# Finding the strain along [110] under uniaxial stress at which ScInN2 (P4/mmm) reaches a given density

Our task is to locate the strain along [110] under uniaxial stress that brings the density of ScInN2 (P4/mmm) to 6.34 g/cm³, within 0.01 g/cm³, by means of PBE calculations in the unnamed plane-wave code. Only the settings 0, +1.2, +2.4 and +3.6 % may be used for runs. Intermediate values are not accessible.

Starting at +1.2 %, we obtain 6.30 g/cm³.

We know from physics that stretching a crystal usually lowers its density. With the present value too low, the appropriate next setting is 0 %, and the calculation there gives 6.33 g/cm³. The result therefore meets the target within the tolerance. In total, two runs were needed.